Screening crystals that contain aluminium by density

Using PBE in GPAW 26.7.0, candidates among 10 crystals that contain aluminium are calculated one by one until one has a density within 0.20 g/cm³ of 3.90 g/cm³.

For all candidates, the mean atomic mass is given below:

<table>
<tr><th>candidate</th><th>structure</th><th>mean atomic mass (u)</th></tr>
<tr><td>LaAlAu3Sn</td><td>P2/m</td><td>145.9</td></tr>
<tr><td>TiAl2W</td><td>I4/mmm</td><td>71.4</td></tr>
<tr><td>Al2BAsP2</td><td>Imm2</td><td>33.6</td></tr>
<tr><td>ZrAl</td><td>CsCl type</td><td>59.1</td></tr>
<tr><td>BaZrAl2Se6</td><td>I-42m</td><td>75.6</td></tr>
<tr><td>AlGaIn2As4</td><td>Cm</td><td>78.3</td></tr>
<tr><td>Zn3Al2Pd3</td><td>Pmm2</td><td>71.2</td></tr>
<tr><td>AlInF6</td><td>R-3</td><td>32.0</td></tr>
<tr><td>Al3SbAs2</td><td>Cmc2_1</td><td>58.8</td></tr>
<tr><td>La2YAlO6</td><td>P4/mmm</td><td>49.0</td></tr>
</table>

Among crystals that contain aluminium, a higher mean atomic mass has mostly gone with a higher density in earlier results, so the search uses this as a guide.

First comes Zn3Al2Pd3. Its density is 8.02 g/cm³. The result lies above the target, so AlInF6, whose mean atomic mass is lower at 32.0 u, is tried. It gives 4.03 g/cm³. Here the crystal meets the target of 3.90 g/cm³, and no further candidates need checking.